A band gap of 0.4 eV, within 0.1 eV, is the target for a search among 12 crystals of space group Cmc2_1. The calculations use PBE in the unnamed code, one candidate after another. Each candidate's mean nearest-neighbour distance, as found in earlier calculations, appears in the table below.

```
candidate	mean nearest-neighbour distance (Å)
Na2SiO3	1.862
MgZn2O3	1.992
SrMgF4	2.076
ScIn2N3	2.142
Ti2SN2	1.984
Ti2N2O	1.857
Ga3PN2	2.053
Ge2N2O	1.806
ZrTi3Si4	2.506
Cu2SiO3	1.721
Cd2HgS3	2.569
Ag2GeS3	2.339
```

Among crystals of space group Cmc2_1, a larger mean nearest-neighbour distance has mostly gone with a smaller band gap in earlier results, and the search uses this as a guide. For the first candidate, MgZn2O3, the band gap comes out as 1.5 eV. This is too high, so the next candidate has a larger mean nearest-neighbour distance: ScIn2N3, at 2.142 Å. It gives 1.0 eV. Drawing a straight line through the last two results gives a mean nearest-neighbour distance of about 2.322 Å. Ag2GeS3, with 2.339 Å, lies nearest and yields 0.4 eV. Its result meets the target of 0.4 eV within the tolerance, and the search among the crystals ends.